The aim is to find, among 12 crystals of space group I-4m2, one with an effective electron mass of 0.150 mₑ to within 0.006 mₑ. Candidates are calculated one after another using optB88-vdW in SIESTA 5.4.2.

Earlier calculations give the minimum direct gap of each candidate, as listed below.

| candidate | minimum direct gap (eV) |
|---|---|
| Mg5TeSe2S2 | 2.18 |
| Cd3Se2S | 0.64 |
| Al3Sb2As | 0.96 |
| AlGa2N3 | 2.32 |
| MgZn2Se2S | 1.97 |
| ScGa2N3 | 2.27 |
| Al3BiSb2 | 0.62 |
| Mg3Se2S | 2.83 |
| Zn5SeS4 | 1.81 |
| Zn2HgSe2S | 0.46 |
| Zn2CdSe2S | 1.09 |
| Ga2InN3 | 0.54 |

Among crystals of space group I-4m2, a larger minimum direct gap has mostly gone with a larger effective electron mass in earlier results. The choice of candidate follows this.

Calculation begins with AlGa2N3, which gives 0.198 mₑ. Too high a result leads to Zn5SeS4, a candidate with a smaller minimum direct gap (1.81 eV). The calculation gives 0.151 mₑ. Since its value falls within the tolerance, this crystal is the one sought.